# Step by step: setting the density of HfSi4GeN8 (I-4) with the biaxial strain in the (001) plane

For HfSi4GeN8 (I-4), we want to find the biaxial strain in the (001) plane at which the density comes to 5.32 g/cm³, within 0.01 g/cm³. We answer this with calculations using PET-MAD-S 1.6 in UPET 0.3.1. The settings available to us are limited to -4.5, -3, -1.5 and 0 %, so the search has to stay within these values.

Our first calculation is at 0 %, and the result is 5.28 g/cm³. The value so far is too low. We know that stretching a crystal usually lowers its density, so the next setting should lie on the side this points to. We try -3 %, which gives 5.38 g/cm³.

A straight line through the last two runs reaches the target at about -1.2 %. The nearest setting available is -1.5 %, and it gives 5.32 g/cm³. This is close enough to the target of 5.32 g/cm³, so the search ends after three runs.